## Screening of cadmium-doped crystals with respect to change in volume per atom

Which of 13 cadmium-doped crystals has a change in volume per atom of 1.38 %, within 0.10 %, was determined by calculating the change in volume per atom of the candidates one by one with PBEsol in VASP.

For each candidate, the distance to the site's neighbours obtained in earlier calculations is summarized in the table below.

<table>
<tr><th>candidate</th><th>crystal structure</th><th>defect</th><th>mean distance to neighbours (Å)</th></tr>
<tr><td>MgSnO3</td><td>R-3</td><td>Cd-doped, cell of 40 atoms</td><td>2.282</td></tr>
<tr><td>GaIn2As2P</td><td>P3m1</td><td>Cd-doped, cell of 24 atoms</td><td>2.573</td></tr>
<tr><td>Al2GaP2N</td><td>P3m1</td><td>Cd-doped, cell of 24 atoms</td><td>2.410</td></tr>
<tr><td>ScInN2</td><td>R-3m</td><td>Cd-doped, cell of 28 atoms</td><td>2.362</td></tr>
<tr><td>AlGa3PN3</td><td>P3m1</td><td>Cd-doped, cell of 32 atoms</td><td>2.194</td></tr>
<tr><td>MnCuSb</td><td>I-4m2</td><td>Cd-doped, cell of 24 atoms</td><td>2.605</td></tr>
<tr><td>Ga2InCuO4</td><td>P-6m2</td><td>Cd-doped, cell of 32 atoms</td><td>2.200</td></tr>
<tr><td>ZrAl2</td><td>P6_3/mmc</td><td>Cd-doped, cell of 36 atoms</td><td>2.666</td></tr>
<tr><td>Al2Ga4P3N3</td><td>P3m1</td><td>Cd-doped, cell of 36 atoms</td><td>2.209</td></tr>
<tr><td>Zn2TeSe</td><td>P3m1</td><td>Cd-doped, cell of 36 atoms</td><td>2.687</td></tr>
<tr><td>ScGa2InO6</td><td>R3</td><td>Cd-doped, cell of 40 atoms</td><td>2.214</td></tr>
<tr><td>MnNiO3</td><td>R-3</td><td>Cd-doped, cell of 40 atoms</td><td>2.199</td></tr>
<tr><td>AlInCu2O4</td><td>R-3m</td><td>Cd-doped, cell of 32 atoms</td><td>2.212</td></tr>
</table>

The choice of the next candidate was based on earlier results for cadmium-doped crystals, according to which a larger distance to the site's neighbours is mostly accompanied by a smaller change in volume per atom. The search was started with Cd-doped Zn2TeSe, giving 1.26 %. The value being below the target, the next candidate was Cd-doped ZrAl2, which has a smaller distance to the site's neighbours (2.666 Å). It gave 0.67 %. The value for Cd-doped ZrAl2 runs against the assumed trend and lies further from the target, which shows that more than the distance to the site's neighbours is involved. Further candidates were considered. A crystal with a smaller distance to the site's neighbours was required, since the result was too low. For Cd-doped GaIn2As2P, with 2.573 Å, the calculation yielded −0.73 %. Contrary to expectation, the value obtained for Cd-doped GaIn2As2P lies further from the target, showing that the distance to the site's neighbours alone does not govern the outcome. The search was continued. Since the value fell short of the target, Cd-doped ScGa2InO6, with a smaller distance to the site's neighbours of 2.214 Å, was calculated next, yielding 2.24 %. Fitting a straight line to the last two results pointed to a distance to the site's neighbours of about 2.318 Å. Next was Cd-doped MgSnO3, with 2.282 Å, the nearest available. Result: 1.95 %. According to a linear estimate, the target corresponded to a distance to the site's neighbours of about 2.416 Å. The next candidate was Cd-doped Al2GaP2N (2.410 Å), which gave 1.46 %. With this value, the crystal sought was found, and no further candidates were examined.